Among 12 crystals of three elements, a crystal with an elastic constant C44 of 104.04 GPa within 3.00 GPa is sought. The elastic constant C44 is calculated for one candidate at a time, with SG4 in VASP 6.6.1.

For each candidate, the formation energy has been obtained in earlier calculations. The values are as follows.

| candidate | structure | formation energy (eV/atom) |
|---|---|---|
| MgGeN2 | I-42d | -0.61 |
| Sc2ZnGa | P4/mmm | -0.54 |
| Sc2GaAg | P4/mmm | -0.48 |
| Ga2TeS2 | I4_1md | -0.53 |
| Ga2In5As7 | R3m | -0.16 |
| Ga3InSb4 | P-43m | -0.05 |
| Ga2In5Sb7 | R3m | -0.01 |
| AlAgTe2 | P-4m2 | -0.21 |
| Ga2TeSe2 | I4_1md | -0.46 |
| HfCdN2 | I4_1/amd | -0.77 |
| Ga2In5N7 | R3m | -0.04 |
| Hg3PbTe4 | P-43m | -0.06 |

For crystals of three elements, earlier results indicate that the elastic constant C44 is mostly lower where the formation energy is higher. Candidates are chosen accordingly.

The elastic constant C44 of AlAgTe2, taken first, comes out as 19.68 GPa. With the result too low, HfCdN2 is calculated next, as its formation energy of -0.77 eV/atom is lower. The value obtained is 101.97 GPa. The target of 104.04 GPa is met, so this is the crystal that was looked for.